This search looks for the share of B replaced by Al giving BP (zinc blende) a volume per atom of 17.872 Å³, with a tolerance of 0.400 Å³. Each run is an r2SCAN calculation in VASP. The set-up allows 0, 25, 50, 75 and 100 % only, so any answer has to come from one of these.

At 50 % the calculation returns 15.838 Å³. Too low so far. A second run at 0 % is needed to see which way to move. Result: 11.635 Å³. The last two runs, joined by a straight line, point to roughly 74 %. Running at 75 %, the nearest available, gives 18.088 Å³. That is near enough to 17.872 Å³. Search finished after three runs.